I want to find which of the 15 films with (11-20) faces reaches an ionisation energy of 6.031 eV, within 0.060 eV. To answer this I calculate one candidate at a time with HSE06@PBE in GPAW. I did not relax the structures in this step. They had been relaxed with PBEsol beforehand. The candidates and their band gaps, taken from earlier calculations, are listed below.

```
candidate            crystal structure                     film  band gap (eV)
Al2SbP(11-20)                     P3m1                   12.3 Å            1.4
Al2BAs3(11-20)                    P3m1                    9.5 Å            1.1
Mg5Zn5Te4Se6(11-20)                  –  10 Å, Te at the surface            3.1
Na4HgP2(11-20)                    R-3m                    5.0 Å            1.3
Cd2SeS(11-20)                      R3m                    6.3 Å            2.5
Al2AsP(11-20)                      R3m                   17.8 Å            1.7
Cd2PI(11-20)                       R3m                    8.7 Å            2.1
Si5Ge(11-20)                      P3m1          7.7 Å, H-capped            1.8
GaIn2P3(11-20)                    P3m1                    4.1 Å            2.5
GaInP2(11-20)                      R3m                    4.0 Å            2.5
Zn2PI(11-20)                       R3m                    8.1 Å            2.9
LaAlH6(11-20)                     R-3m                   12.9 Å            3.3
CdZnS2(11-20)                      R3m                    7.9 Å            3.0
LiAlO2(11-20)                     R-3m                    4.2 Å            4.2
CdPbSeS(11-20)                     R3m                    6.1 Å            2.7
```

For films with (11-20) faces, earlier results link a larger band gap to a higher ionisation energy in most cases. That guided which candidate I took.

The first candidate is GaIn2P3(11-20), with an ionisation energy of 5.874 eV. That is too low, so the next candidate should have a larger band gap. I chose CdPbSeS(11-20), whose band gap is 2.7 eV. It gives 5.636 eV. Contrary to the rule, CdPbSeS(11-20) ends up further from the target. Band gap does not decide everything, and the search goes on. Since the result is below the target, I picked a crystal with a larger band gap: Mg5Zn5Te4Se6(11-20), at 3.1 eV. It gives 6.311 eV. Linear estimate from the last two results: a band gap of about 2.9 eV. Nearest remaining candidate: Zn2PI(11-20), with 2.9 eV. Result: 6.008 eV. This crystal meets the criterion, so I stopped after four runs.